## Zn2SeS (P3m1) with the biaxial strain in the (0001) plane varied to match a required mean nearest-neighbour distance

Using PET-OMat-S in UPET, we searched for the biaxial strain in the (0001) plane at which the mean nearest-neighbour distance of Zn2SeS (P3m1) equalled 2.410 Å within 0.001 Å. Calculations were limited to the settings 0, +1.5, +3 and +4.5 %.

A first run was made at +4.5 %. It gave 2.422 Å.

At this stage the value was too high. It is known that stretching a crystal usually moves its atoms apart. The search therefore continued with +1.5 %, and the result was 2.409 Å.

This was within the tolerance of the target, and the search ended after two runs.

Interpolating between the runs, exactly 2.410 Å would have been reached at about +1.73 %.